Search over strain along [0001] under uniaxial stress for a set effective hole mass in Li2HfWO6 (R3)

The target is an effective hole mass of 2.18 mₑ for Li2HfWO6 (R3), with a tolerance of 0.04 mₑ. The setting varied is strain along [0001] under uniaxial stress. Each run is a PBE calculation in SIESTA. Runs are available only at 0, +1.2, +2.4 and +3.6 %.

The first calculation is done at 0 %. It gives 2.27 mₑ. The first run sat at the edge of the available settings. It came out too high. Settings on only one side are left to try. The run with +2.4 % gives 1.99 mₑ.

By a straight line through the last two results, the target lies at about +0.8 %. +1.2 % is the nearest setting that can be used. It gives 2.08 mₑ. Between 0 % and +1.2 % there is no further setting. The target of 2.18 mₑ lies between their two results. Each misses it by more than the tolerance. The closer is 0 %, giving 2.27 mₑ. A linear estimate places the target near +0.6 %.